**Selection by work function among films with (100) faces**

The work function of 10 films with (100) faces is computed candidate by candidate at the PBEsol level in GPAW until a value of 4.429 eV within 0.050 eV is obtained.

Values of the mean nearest-neighbour distance from earlier calculations are given below for all candidates.

| candidate | crystal structure | film | mean nearest-neighbour distance (Å) |
|---|---|---|---|
| TaW(100) | Cmmm | 8.0 Å | 2.670 |
| NiSi(100) | Pmmn | 10.4 Å | 2.309 |
| Sc3Pb(100) | I4/mmm | 6.5 Å | 3.078 |
| Be3Ni(100) | I4/mmm | 6.3 Å | 2.166 |
| ZrTiSi2(100) | – | 7 Å, Zr at the surface | 2.659 |
| Ti2W3(100) | C2/m | 6.4 Å | 2.585 |
| In4CuAu(100) | I422 | 6.8 Å | 2.722 |
| Ni2Cu3(100) | C2/m | 7.2 Å | 2.421 |
| VO2(100) | rutile | 9.1 Å | 1.831 |
| CoB(100) | Pnma | 7.6 Å | 1.924 |

The choice of candidates is guided by earlier results for films with (100) faces, in which those with a larger mean nearest-neighbour distance mostly show a smaller work function.

Calculation of the first candidate, NiSi(100), gives 4.759 eV.

Since this result is too high, a crystal with a larger mean nearest-neighbour distance is selected next: Ni2Cu3(100), with 2.421 Å, which gives 4.905 eV.

Contrary to expectation, the result for Ni2Cu3(100) departs further from the target. The mean nearest-neighbour distance thus provides only a partial guide, and the search goes on. As the result is too high, In4CuAu(100) is calculated next, its mean nearest-neighbour distance of 2.722 Å being larger. It yields 4.177 eV.

The target is estimated at a mean nearest-neighbour distance of about 2.618 Å by a straight line through the last two points, and Ti2W3(100), with 2.585 Å, is the closest remaining choice. It gives 4.449 eV.

This crystal is therefore the one sought, and the search was ended after four runs.